To find the strain along [1-100] under uniaxial stress at which Ga3InP4 (R3m) has a density of 4.048 g/cm³ (within 0.005 g/cm³), I ran a series of GFN1-xTB calculations with tblite 0.8.0. Runs are only possible at -2.4, -1.2, 0, +1.2 and +2.4 %, so the answer has to come from one of those settings.

At 0 %, the first result is 4.016 g/cm³.
At this point the result is too low. We know that stretching a crystal usually lowers its density, so the search moves to -1.2 %, and that run gives 4.038 g/cm³.
The change was in the right direction, though not enough of it, so the next run continues to -2.4 %. The result is 4.061 g/cm³.
Both -2.4 % and -1.2 % were run, and the target of 4.048 g/cm³ sits between their results, but neither is close enough to count. Of the two, -1.2 % is closer at 4.038 g/cm³. Drawing a straight line between the two results gives an estimate of about -1.7 %.